Among 12 crystals that contain copper, we look for one with a maximum zone-centre phonon frequency without LO shift of 165 cm⁻¹, to within 20 cm⁻¹. Candidates are calculated one after another with SevenNet-0 in SevenNet.

For each candidate, the volume per atom is already available from previous calculations:

```
candidate,structure,volume per atom (Å³)
TiCu2Au,F-43m,14.63
Al5CuIr,P-6m2,15.14
CoCu,P2/m,11.38
AlCuRh,Pmmm,16.11
NbCuO3,R3c,11.52
Co2CuAg,R3m,12.97
NaCu3O2,R-3m,14.69
CaCu2Sn2,C2/m,21.64
MgCuBi,half-Heusler,22.44
AlInCu2O4,P-3m1,12.16
AlCuIr,P3m1,13.47
AlCuO2,I-42d,11.42
```

Within crystals that contain copper, earlier results show that candidates with a larger volume per atom mostly have a lower maximum zone-centre phonon frequency without LO shift. The next candidate is chosen accordingly.

The first candidate is CoCu. Its maximum zone-centre phonon frequency without LO shift comes out at 250 cm⁻¹. Too high. Next is a crystal with a larger volume per atom, namely Co2CuAg (12.97 Å³), which gives 279 cm⁻¹. For Co2CuAg, the value moved away from the target. This shows that the volume per atom is not the only factor. We continue. To lower the result, NaCu3O2 is taken next, with a larger volume per atom of 14.69 Å³. It gives 632 cm⁻¹. The result for NaCu3O2 moved away from the target, against the rule of thumb. The volume per atom is therefore not all that counts. The search continues. Since the value exceeds the target, we move to a larger volume per atom and take MgCuBi, whose volume per atom is 22.44 Å³. The result is 164 cm⁻¹. This crystal meets the target 165 cm⁻¹ within the tolerance, so it is the one sought. The search ends after four runs.